This page records a search for the pressure that gives LuWAs3 (R-3c) a lattice parameter c of 13.94 Å, within 0.04 Å. All runs were made with PBEsol in VASP 6.6.1. The runs are restricted to 0, 2, 4 and 8 GPa.

The first run is made at 2 GPa, and 13.76 Å is obtained. It is known that pressure usually shortens the lattice parameters. With the current value too low, the search was therefore moved to 0 GPa, which gave 13.96 Å. 13.96 Å at 0 GPa is within the tolerance, so the target is met. Between the runs, interpolation gives about 0.20 GPa for exactly 13.94 Å.